For Pb3Se2S (Immm), the aim is a minimum direct gap of 0.41 eV within 0.01 eV. The biaxial strain in the (001) plane is varied, and each setting is calculated with PW91 in GPAW. The geometries were taken from an earlier relaxation with PBE. The available settings for this search are -1.2, 0, +1.2 and +2.4 %, so the answer has to be taken from these alone.

A first calculation at 0 % gives a value of 0.48 eV. The value is above the target. Since one run alone does not indicate the direction, we try +1.2 %, which gives 0.52 eV. Based on a linear estimate through the last two runs, the target should lie at about -2.1 %. At -1.2 %, the nearest available setting, the result is 0.41 eV. Since this matches the target of 0.41 eV within the tolerance, no further runs are needed.